Using PBEsol+D3(BJ) in SIESTA, we determine at which biaxial strain in the (0001) plane the volume per atom of Bi3Sb (R3m) comes to 32.600 Å³, within 0.020 Å³. For this question, results exist at 0, +0.5, +1 and +1.5 % only.

Run one is made at +0.5 %. It gives 32.334 Å³. Because stretching a crystal usually gives it more volume, a result that is too low tells us which side to search on. The next run uses +1.5 % and gives 32.603 Å³. The value is within the tolerance, which completes the search after two runs.